For KMgF3 (cubic perovskite), which biaxial strain in the (001) plane gives a mean nearest-neighbour distance of 2.170 Å? Within 0.001 Å is close enough. Calculations with PBEsol in SIESTA will tell. Runs are only possible at 0, +0.8, +1.6 and +2.4 %.

To begin, we take +2.4 %. This yields 2.174 Å. The result so far is too high. Physics gives a guide here: stretching a crystal usually moves its atoms apart. Following it, we choose +1.6 % and obtain 2.170 Å. That is close enough to 2.170 Å. The search stops after two runs.